The goal is to find the biaxial strain in the (100) plane that gives Nb4N3 (I4/mmm) a density of 7.79 g/cm³, within 0.02 g/cm³. Calculations with PET-OMat-S in UPET 0.3.1 are used for this. Runs are possible only at the following settings: 0, +1, +2 and +3 %.

The first calculation is at +3 %. The result is 7.68 g/cm³. So far the result is too low. Since stretching a crystal usually lowers its density, the next setting should be +1 %. The run with +1 % gives 7.91 g/cm³. A linear estimate from the last two runs puts the target near +2.0 %. The closest setting I can use is +2 %. The result there is 7.79 g/cm³. This result is within the tolerance of the target. The search ends here.

The runs described so far are listed below. The first run is at the top.

| strain (%) | density (g/cm³) |
|---|---|
| 3 | 7.68 |
| 1 | 7.91 |
| 2 | 7.79 |